Finding the strain along [0001] under uniaxial stress that gives Ga2InN3 (R3) a chosen density

What strain along [0001] under uniaxial stress gives Ga2InN3 (R3) a density of 6.443 g/cm³, within 0.004 g/cm³? PBEsol calculations in VASP provide the answer. Calculations are available only at -0.8, 0, +0.8 and +1.6 %.

At +1.6 %, the first run gives 6.417 g/cm³. +0.8 % comes next and gives 6.445 g/cm³. It was chosen because the value so far is too low and stretching a crystal usually lowers its density. The search therefore ends, since the result is within the tolerance.